We seek, among 16 films with (110) faces, a crystal whose ionisation energy equals 9.1 eV to within 0.2 eV. Each candidate is computed in turn with HSE06@PBE in GPAW. The structures used here come from relaxations with LDA. Earlier calculations give the band gap of each candidate, as listed below.

```
candidate      crystal structure                     film  band gap (eV)
CdF2(110)               fluorite                   11.2 Å           5.17
Ta2O5(110)                  Cmmm                   11.0 Å           4.24
ZnTe(110)            zinc blende                   12.7 Å           2.59
Al2Ga3N5(110)                  –   8 Å, Al at the surface           2.94
CdO(110)                       –  14 Å, Cd at the surface           1.02
CaO(110)               rock salt                   13.3 Å           3.65
Na2S(110)           antifluorite                    6.8 Å           3.05
ZrHfO4(110)               I4_1/a                    5.3 Å           4.70
PbSe(110)              rock salt                   13.1 Å           1.15
GaN(110)                       –   8 Å, Ga at the surface           2.87
MgZnO2(110)               P4/mmm                   12.6 Å           3.24
In2Si2O7(110)               C2/m                   10.3 Å           4.37
AgInTe2(110)               I-42d                    4.5 Å           2.29
MgO(110)                       –   8 Å, Mg at the surface           4.49
ZrSiO4(110)             I4_1/amd                    9.3 Å           6.48
MgCd3O4(110)                   –  14 Å, Mg at the surface           1.48
```

Earlier results for films with (110) faces indicate that those with a larger band gap mostly have a higher ionisation energy, which is used to guide the search.

1. We begin with ZnTe(110), obtaining 5.6 eV.
2. Since the value is too low, ZrSiO4(110) is tried next, having a larger band gap of 6.48 eV. It yields 9.1 eV.

Since this agrees with the target of 9.1 eV, the search ends with this crystal.